A crystal with a band gap of 1.5 eV, within 0.2 eV, was searched for among 12 crystals that contain fluorine. To this end, the band gap was computed with ABINIT, using LDA, for one candidate at a time. The atomic positions and cell parameters had been optimized with r2SCAN before these calculations were performed. The table below summarizes the mean atomic mass of the candidates, which was known prior to the search.

```
candidate,mean atomic mass (u)
K2TeOF4 (Cmcm),37.22
Cs2TiF6 (P-3m1),47.52
Rb2KAlF6 (Fm-3m),35.10
BiF3 (Fm-3m),66.49
TaO2F (P4/mmm),57.99
KZnF3 (cubic perovskite),32.29
Rb2KAsF6 (Fm-3m),39.89
ZnAgF3 (cubic perovskite),46.05
HgF2 (fluorite),79.53
RbZnF3 (cubic perovskite),41.57
HfF2 (I4/mmm),72.16
InF3 (Fm-3m),42.95
```

Candidates were selected with the help of earlier results for crystals that contain fluorine, which show that a higher mean atomic mass mostly coincides with a smaller band gap.

For RbZnF3, the first candidate, the band gap was calculated as 3.7 eV. The value being above the target, the next candidate was TaO2F, which has a higher mean atomic mass (57.99 u). It gave 1.5 eV. This crystal is therefore the one that was sought, and the search was ended.